To find the pressure at which Hf2GeO6 (C222) has a volume per atom of 21.53 Å³ (within 0.03 Å³), I ran PBEsol calculations in VASP. Calculations can only be done at 0, 0.5, 1 and 2 GPa.

The first run is at 0 GPa and gives 21.68 Å³. So far the value is too high. The next setting follows from the fact that pressure lowers the volume per atom, which points to 0.5 GPa. Its result is 21.55 Å³. That result is within the tolerance of the target, which ends the search.